# Electron affinity screening across films that contain aluminium

Target: an electron affinity of 3.40 eV, within 0.08 eV, among 13 films that contain aluminium. Each candidate is calculated separately with LDA in VASP 6.6.1. The crystal structures were relaxed beforehand with PBEsol.

For each candidate, the band gap from earlier calculations is as follows.

| candidate | crystal structure | film | band gap (eV) |
|---|---|---|---|
| AlGa2In2P5(010) | Imm2 | 6.0 Å | 0.2 |
| AlNO4(100) | P2_1 | 3.9 Å | 5.0 |
| Al2O3(0001) | R-3c | 8.7 Å | 4.8 |
| Al2In3As5(100) | Imm2 | 8.4 Å | 1.1 |
| Al5Sb3As2(11-20) | – | 11 Å, As at the surface | 1.2 |
| AlN(10-10) | wurtzite | 8.1 Å | 2.6 |
| AlInCu2O4(11-20) | P-3m1 | 7.7 Å | 0.4 |
| Al3As2P(100) | I-4m2 | 6.0 Å | 0.3 |
| AlGaPN(11-20) | P3m1 | 7.0 Å | 1.0 |
| Al6As5P(010) | Cm | 12.0 Å | 1.0 |
| AlInSbAs(11-20) | R3m | 4.3 Å | 1.5 |
| AlInBAs3(100) | Imm2 | 3.8 Å | 0.6 |
| Al5InN6(010) | C2/m | 8.9 Å | 0.3 |

In earlier results for films that contain aluminium, band gap and electron affinity mostly move in opposite directions, with a larger band gap corresponding to a smaller electron affinity. Candidates are chosen accordingly.

Al6As5P(010) is taken first. Result: 4.62 eV. The result is too high. Al2O3(0001), with a larger band gap of 4.8 eV, follows and gives 2.17 eV. A straight line through the last two results puts the target at a band gap of about 2.9 eV. Of the remaining candidates, AlN(10-10) comes nearest (2.6 eV). It gives 3.36 eV. With a deviation from 3.40 eV inside the tolerance, this crystal is the one sought.